Question: at which thickness of a film with (100) faces does the density of states near the Fermi level of RuB2 (Pmmn) reach 0.32 states/eV per atom, within 0.01 states/eV per atom? We answer this with WC calculations in Quantum ESPRESSO. The geometries come from an earlier relaxation with r2SCAN. Only the settings 4.3, 5.7, 7.1 and 8.6 Å are available for runs.

Starting point: 5.7 Å. This gives 0.36 states/eV per atom.

This is too high. One run does not show which way to go, so we try 7.1 Å next. It gives 0.32 states/eV per atom.

This value is close enough to the target of 0.32 states/eV per atom. The search took two runs.